We sought the biaxial strain in the (0001) plane at which the mean nearest-neighbour distance of Si7Sn3 (R3m) reaches 2.4465 Å, within 0.0009 Å, using GFN1-xTB calculations in tblite. Runs are available at -2.4, -1.6, -0.8 and 0 % and at no other settings.

The initial setting of 0 % results in 2.4655 Å.

Because stretching a crystal usually moves its atoms apart, a result that is too high points towards -0.8 %. The calculation at that setting gives 2.4589 Å.

From the last two runs, a linear estimate puts the target at approximately -2.30 %. At -2.4 %, the closest available setting, the value is 2.4466 Å.

As this falls within the tolerance, the search stops, having taken three runs in total.